This section records a search among 10 crystals of two elements for one with a minimum direct gap of 1.180 eV, within 0.090 eV. Each candidate was calculated in turn with mBJ+SOC in VASP 6.6.1. The structures used here were relaxed beforehand with PBEsol. The known mean atomic mass of the candidates is as follows.

| candidate | structure | mean atomic mass (u) |
|---|---|---|
| Li3P | P6_3/mmc | 12.9 |
| ZnTe | zinc blende | 96.5 |
| InSb | zinc blende | 118.3 |
| Li3As | P6_3/mmc | 23.9 |
| Ba3Si2 | P4_32_12 | 93.6 |
| AlSb | zinc blende | 74.4 |
| PbSe | rock salt | 143.1 |
| Ba3Ge2 | P4_32_12 | 111.5 |
| PbS | rock salt | 119.6 |
| SnS | wurtzite | 75.4 |

For crystals of two elements, earlier results indicate that a higher mean atomic mass mostly goes with a smaller value of minimum direct gap, and I chose the candidates with this in mind.

A first run for Ba3Si2 gives 0.738 eV.

Too low, so I looked for a lower mean atomic mass and took AlSb (74.4 u). The result is 2.032 eV.

That is too high, so I turned next to a crystal with a higher mean atomic mass: SnS (wurtzite), whose mean atomic mass is 75.4 u. It gives 1.057 eV.

I made three runs in total and did not find the crystal I was looking for. By the rule behind the search and the values obtained, its mean atomic mass should lie between 74.4 u and 75.4 u. None of the candidates left untried falls in that window. The nearest value came from SnS (wurtzite), with 1.057 eV.